Searching crystals that contain bismuth for a chosen band gap

Which of 12 crystals that contain bismuth has a band gap of 3.801 eV, within 0.200 eV? We answer this by calculating the band gap with mBJ in VASP 6.6.1, one candidate after the other. Before these calculations, the structures had been relaxed with r2SCAN.

To guide the choice, here is the mean atomic mass of every candidate, known before the search.

```
candidate   structure  mean atomic mass (u)
NbPb2BiO6        I4/m                    81
AlBiO3            R3c                    57
Y2Mg3Bi4        P-43m                   121
YAl2BiO6        P-3m1                    45
Li2BiSbTe4       Pmma                   107
NaBiS2       I4_1/amd                    74
TaPb2BiO6        C2/m                    90
NaZr2BiO6        P4mm                    51
LaPb2BiO6         R-3                    86
GeBi2Te4        I-4m2                   143
BaNaHfBiO6     P4/nmm                    64
Ba2Bi2O5       P2_1/c                    86
```

To choose the next candidate, the workflow relies on earlier results for crystals that contain bismuth: in these, a higher mean atomic mass mostly comes with a smaller band gap.

1. Our first calculation, for Li2BiSbTe4, gives a band gap of 0.000 eV.
2. The target lies above this result, so the search continues with NaZr2BiO6, which has a lower mean atomic mass of 51 u. It yields 4.143 eV.
3. Fitting a straight line to the last two results places the target at a mean atomic mass of about 56 u. AlBiO3, at 57 u, is the closest of those left, and its result is 3.859 eV.

That settles it after three runs: this crystal is the one we were looking for.